Goal: find the pressure that brings the density of MgCu3O4 (P-43m) to 5.02 g/cm³ within 0.02 g/cm³, using PBE calculations in VASP. For this check, calculations are possible at 0, 4, 8 and 12 GPa only, and I cannot add intermediate settings.

At 8 GPa the result is 5.16 g/cm³. It is known that pressure raises the density. The value I have is too high, so I stepped to 4 GPa on the appropriate side and obtained 5.03 g/cm³. The result is within tolerance of the target, so no further runs are needed. Total: two runs.